Finding a target electron affinity among films that contain aluminium

The target is an electron affinity of 4.31 eV, with a tolerance of 0.02 eV. The candidates are 13 films that contain aluminium. The electron affinity comes from PBE calculations in GPAW, one crystal at a time.

Earlier calculations give the band gap of each candidate. They are listed below.

```
candidate          crystal structure    film  band gap (eV)
Al2InP2N(11-20)                 P3m1   3.7 Å          2.096
Al3InP4(11-20)                  P3m1   9.9 Å          1.628
AlGa2AsP2(11-20)                P3m1   3.9 Å          1.938
Al2CuAgO4(11-20)               P-6m2   4.4 Å          0.965
GaAlAs2(11-20)                  P3m1   8.1 Å          1.579
Al2InSb2As(11-20)               P3m1   4.4 Å          1.489
AlGaIn2As4(010)                   Cm  10.5 Å          0.876
AlIn2SbAs2(100)                 Imm2   4.4 Å          1.296
AlCuTe2(110)                   I-42d  10.8 Å          0.962
AlGaSbAs(010)                     Cm   6.3 Å          0.685
AlBN2(11-20)                     R3m   8.6 Å          2.473
Al2Ga2InAs5(010)                  Cm   4.1 Å          1.750
Al2AsP(11-20)                    R3m   4.0 Å          2.112
```

The choice is guided by earlier results for films that contain aluminium. In these, a larger band gap mostly comes with a smaller electron affinity.

The first candidate is Al2InP2N(11-20). Its electron affinity comes out at 3.65 eV. Too low. AlIn2SbAs2(100) is chosen next for its smaller band gap of 1.296 eV. The result is 3.81 eV. The result is below the target. The next candidate should have a smaller band gap. AlGaIn2As4(010), at 0.876 eV, gives 4.13 eV. The value falls short. Moving to a smaller band gap, the next candidate is AlGaSbAs(010) (0.685 eV). It gives 4.32 eV. This crystal is the one sought. The search ends.